This search goes through 14 point defects in crystals that contain zinc to find one with a maximum gap near the Fermi level of 0.65 eV, within 0.08 eV. The maximum gap near the Fermi level is calculated for one candidate at a time, using HSE06 in the unnamed code.

We start from the distance to the site's neighbours of the candidates, which earlier calculations have already provided.

| candidate | crystal structure | defect | mean distance to neighbours (Å) |
|---|---|---|---|
| ZnAl2O4 | spinel | S-doped, cell of 28 atoms | 2.2214 |
| Ba3ZnN2O | P4/mmm | P-doped, cell of 28 atoms | 2.1254 |
| ZnAg2SiO4 | Pc | S-doped, cell of 32 atoms | 2.1497 |
| ZnS | wurtzite | Ir-doped, cell of 36 atoms | 2.3725 |
| ZnCu2GeS4 | Pmn2_1 | 25% Ga | 2.3100 |
| ZnAg2SiTe4 | I-4 | Bi-doped, cell of 40 atoms | 2.9313 |
| Mg2Zn2Hg3Te7 | Cm | 7.14% Sb | 2.7299 |
| ZnGeAs2 | I-42d | Pb-doped, cell of 40 atoms | 2.6630 |
| Ca3Zn2Cu2P4 | P-3m1 | Sb-doped, cell of 33 atoms | 2.5282 |
| Mg2Zn2HgSe5 | I-4m2 | P-doped, cell of 50 atoms | 2.5132 |
| ZnGaNO | Pca2_1 | As-doped, cell of 32 atoms | 2.2999 |
| ZnCd5Se2S4 | Cm | Br-doped, cell of 24 atoms | 2.8576 |
| ZnSnP2 | I-42d | 12.5% Br | 2.8414 |
| ZrZnN2 | P3m1 | P-doped, cell of 36 atoms | 2.4707 |

For point defects in crystals that contain zinc, earlier results suggest that the distance to the site's neighbours and the maximum gap near the Fermi level tend to move in opposite directions: a larger distance to the site's neighbours mostly means a smaller maximum gap near the Fermi level. That guides which candidate to try.

First up is P-doped Mg2Zn2HgSe5, with a maximum gap near the Fermi level of 1.74 eV. Too high, so the next candidate should have a larger distance to the site's neighbours. We take ZnSnP2 with 12.5% Br (2.8414 Å) and get 0.65 eV. This is close enough to the target of 0.65 eV, so the search ends with this crystal after two runs.